We searched 10 crystals of three elements for one with a minimum direct gap of 1.18 eV, within 0.10 eV, computing the minimum direct gap of each candidate in turn with WC in SIESTA. For each candidate the mean nearest-neighbour distance is already known from earlier calculations:

```
candidate	structure	mean nearest-neighbour distance (Å)
MgGeAs2	I-42d	2.51
K4ZnBi2	C222_1	3.16
MgGeN2	R-3m	2.10
Ba2ZrO4	I4/mmm	2.25
Ga3AsP2	P3m1	2.38
AlBiO3	R3c	2.00
Ag5Cl4F	I4/mmm	2.49
BaGeF6	R-3m	1.95
Mg2SnO4	spinel	2.03
Al6SbAs5	Cm	2.48
```

Earlier results for crystals of three elements show that those with a larger mean nearest-neighbour distance mostly have a smaller minimum direct gap, which guides the choice among these candidates.

Starting with MgGeAs2, we obtain 0.52 eV. The value is below the target, and the next candidate therefore has a smaller mean nearest-neighbour distance. For Ga3AsP2, with 2.38 Å, the result is 1.16 eV. This lies within the tolerance around the target of 1.18 eV, so this crystal is the one sought, found after two runs.